For Nb (Fd-3m), we look for the share of Nb replaced by Ta at which the density comes to 9.63 g/cm³, allowing a deviation of 0.40 g/cm³. Each run uses HSE06 in the unnamed code. Calculations are available only at the following settings: 0, 16.7, 50, 83.3 and 100 %.

Starting at 0 %, the calculation yields 8.33 g/cm³. Our first choice was an extreme setting, and it produced a value that is too low. Only one side of the range is left to search. Running 50 % gives 12.35 g/cm³. The linear estimate from the last two runs is about 16 %. Taking the nearest setting, 16.7 %, we find 9.69 g/cm³. Here the result meets the target within the tolerance, and the search is complete after three runs.